Sought: the thickness of a film with (110) faces that gives CdSe (zinc blende) a band gap of 1.204 eV ± 0.030 eV. Method: PBEsol. Program: GPAW 26.7.0. Calculations are available only at 4.3, 6.5, 8.6 and 10.8 Å.

An initial calculation at 4.3 Å gives 1.874 eV. The value from the first run, taken at the outermost setting, was too high. This left one side of the range open, and 8.6 Å was tried next, with the result 1.353 eV. The last step went in the right direction but not far enough. The next run, at 10.8 Å, gives 1.208 eV. The value of 1.208 eV at 10.8 Å lies within the tolerance, and the search ends after three runs.